The aim is to find the biaxial strain in the (0001) plane at which ScGaO3 (R32) has a density of 5.06 g/cm³, within 0.01 g/cm³. The density is calculated with PBE in the unnamed plane-wave code. The settings at which a run can be performed are -2.4, -1.2, 0, +1.2 and +2.4 %, and no intermediate values are available.

At 0 %, the first calculation yields 4.91 g/cm³.

So far the result is too low. It is known that stretching a crystal usually lowers its density. The next setting is therefore -2.4 %, and it yields 5.05 g/cm³.

This meets the target of 5.06 g/cm³ within the tolerance, and the search is complete after two runs.